The aim here is to find the pressure at which Si2N2O (Cmc2_1) has a band gap of 5.45 eV, give or take 0.02 eV, using calculations with PBEsol in VASP. The choice is limited, as the calculations can be carried out only at 0, 5, 10 and 20 GPa.

We begin at 0 GPa, which yields 4.94 eV. The search began at an extreme setting, and the result came out too low. That leaves settings on one side only. Trying 5 GPa next gives 5.30 eV. The direction was right but the step too short, so the next run goes further, to 20 GPa, and yields 5.50 eV. The target lies between the results at 5 GPa and 20 GPa, so the next run is at 10 GPa, between the two. It gives 5.45 eV. The result is within the tolerance, so the search finishes after four runs.